**Tuning the mean nearest-neighbour distance of FeCuTeO (P4/nmm) by biaxial strain in the (001) plane**

The target was a mean nearest-neighbour distance of 2.309 Å for FeCuTeO (P4/nmm), with a tolerance of 0.002 Å, and the setting to find was the biaxial strain in the (001) plane. All runs used rev-vdW-DF2 in VASP. I was limited to runs at -1.2, 0, +1.2 and +2.4 %, so no intermediate settings were tried.

My first run was at 0 %. It gave 2.287 Å. With the result too low, I used the fact that stretching a crystal usually moves its atoms apart to pick the side of the next step. +2.4 % gave 2.310 Å. The result was within the tolerance, which ended the search after two runs. By interpolation between the runs, the value of exactly 2.309 Å corresponded to roughly +2.30 %.